What pressure puts the lattice parameter a of CaMgTe2Se8 (I-4) at 6.1765 Å? Within 0.0080 Å is good enough. We try settings one by one with PBEsol in SIESTA 5.4.2. Runs are possible at 0, 2, 4 and 8 GPa. That's the full list.

Start with 2 GPa. It comes out at 6.2961 Å. So far the value is too high. We know that pressure usually shortens the lattice parameters. So the next setting is 8 GPa. It gives 6.1785 Å. That is within the tolerance. We stop here.